# ZrSiO4 (I4_1/amd): finding the biaxial strain in the (001) plane that gives a chosen maximum zone-centre phonon frequency without LO shift

Goal: find the biaxial strain in the (001) plane at which ZrSiO4 (I4_1/amd) has a maximum zone-centre phonon frequency without LO shift of 930.0 cm⁻¹ (±1.0 cm⁻¹). All runs used MACE-MPA-0 in MACE. Runs are only available at -1, 0, +1 and +2 %.

A first run at 0 % gives 939.0 cm⁻¹. Too high. With one point the direction is unclear, so a second run at -1 % gives 950.9 cm⁻¹. Drawing a straight line through the last two results gives about +0.8 %. At +1 %, the closest setting, the result is 929.7 cm⁻¹. That is close enough, so the search stops after three runs.